Screening crystals with the spinel structure that contain selenium for a target band gap

The task is to find, among 12 crystals with the spinel structure that contain selenium, one with a band gap of 0.835 eV to within 0.060 eV. I run PBE in GPAW for one candidate after another. From earlier calculations I already have the volume per atom for every candidate:

| candidate | volume per atom (Å³) |
|---|---|
| Y2MgSe4 | 28.399 |
| Mn2ZnSe4 | 21.744 |
| Y2ZnSe4 | 27.238 |
| ZnAl2Se4 | 21.819 |
| Na2WSe4 | 28.904 |
| Lu2MgSe4 | 27.351 |
| MgIn2Se4 | 26.702 |
| Al2CdSe4 | 23.474 |
| Ga2CdSe4 | 24.393 |
| LiMn2Se4 | 21.110 |
| MgCr2Se4 | 22.190 |
| CaY2Se4 | 30.953 |

Earlier results for crystals with the spinel structure that contain selenium show that those with a larger volume per atom mostly have a larger band gap. I use this to choose the next candidate. I start with Al2CdSe4, which gives 1.262 eV. Above the target. A crystal with a smaller volume per atom comes next, Mn2ZnSe4 with 21.744 Å³, giving 0.000 eV. A linear estimate from the last two results gives a volume per atom of roughly 22.889 Å³. The closest remaining candidate is MgCr2Se4 (22.190 Å³), which yields 0.824 eV. This crystal meets the target, and I end the search.